The task: among 11 crystals of space group Cmmm that contain boron, find one with a formation energy of -0.496 eV/atom, give or take 0.020 eV/atom. Each candidate is calculated separately with PBE+U, using VASP 6.6.1.

We start from the volume per atom of the candidates, which earlier calculations provide:

```
candidate,volume per atom (Å³)
GdAlB4,10.4
Gd5Re2B2C5,15.3
Gd3Mn4Co7B4,12.5
GdGaB4,10.8
Gd5V2B7,16.8
Eu4LuMo2B7,18.0
Gd2Dy2Ni13B4,13.5
Gd2Ni2RuB6,11.1
EuEr4Fe2B7,15.5
Gd4Ni13B4,13.6
Gd3Ni11Pd2B2,13.6
```

To choose the next candidate, we use a trend from earlier results for crystals of space group Cmmm that contain boron: where the volume per atom is larger, the formation energy is mostly higher too.

Our first calculation is for Gd4Ni13B4, and it gives a formation energy of -0.349 eV/atom. That's above the target. Next is Gd2Ni2RuB6, whose volume per atom is smaller at 11.1 Å³, and it gives -0.494 eV/atom. This crystal fits the target, and the search is done.